To find which of 8 crystals of space group P-4m2 came to a formation energy of −0.43 eV/atom, within 0.01 eV/atom, candidates were calculated singly in SIESTA with PBEsol+D3.

The volume per atom of each candidate, known from earlier calculations, was as follows.

| candidate | volume per atom (Å³) |
|---|---|
| AlGa3Sb4 | 28.7 |
| AlGa3P4 | 20.2 |
| Ga3AlAs4 | 22.8 |
| In4SbAsP2 | 28.1 |
| In2SbP | 29.6 |
| GaIn3Bi2As2 | 31.3 |
| In2AsP | 26.6 |
| GaIn3Sb2As2 | 29.9 |

In earlier results for crystals of space group P-4m2, those with a larger volume per atom tended to have a higher formation energy. Candidates were chosen with this in mind.

The calculation for GaIn3Bi2As2, the starting candidate, gave −0.05 eV/atom. Since the value exceeded the target, the next candidate was AlGa3P4, with a smaller volume per atom of 20.2 Å³. Its result was −0.44 eV/atom. The crystal therefore met the requirement, and the search stopped here.